**The biaxial strain in the (001) plane at which ZrTi2N3 (Immm) reaches a given volume per atom**

Let us ask at what biaxial strain in the (001) plane the volume per atom of ZrTi2N3 (Immm) equals 10.18 Å³, allowing a tolerance of 0.01 Å³. The answer comes from calculations with PET-OMAD-S, made in UPET. Only a discrete set of settings can be examined here, namely -0.5, 0, +0.5 and +1 %.

At -0.5 %, the starting point, the result is 10.12 Å³.

It helps here to recall that stretching a crystal usually gives it more volume. The value obtained so far is too low, so the next run uses 0 %, on the side this indicates, and yields 10.18 Å³.

This lies within the tolerance of the target, so the search ends after two runs.